For YCr5Fe7 (Imm2), the biaxial strain in the (001) plane is sought at which the maximum atomic spin moment comes to 1.474 μB (within 0.010 μB). Calculations with PBEsol in VASP were used for this. The available settings are limited to -2, -1, 0, +1 and +2 %.

The first run, at 0 %, gives 1.627 μB. Because the value lies above the target and the direction is unknown after one run, a run at -2 % followed. It gives 1.478 μB. This falls within the tolerance, so the search is complete after two runs.